At which strain along [001] under uniaxial stress does the volume per atom of AlGaIn2N4 (Pm) come to 13.145 Å³? The tolerance is 0.010 Å³. Runs are done with PET-MAD-S 1.6 in UPET. The choice is limited to -2, -1, 0, +1 and +2 %. Runs at other settings are not possible.

Run 1, at -2 %: 13.030 Å³.

Current value: too low. Since stretching a crystal usually gives it more volume, the search moves toward -1 %. The run at -1 % gives 13.091 Å³.

Drawing a straight line through the two latest runs points to about -0.1 %. So the next run is at 0 %, which gives 13.151 Å³.

The target was 13.145 Å³. This result is within the tolerance. No further runs are needed.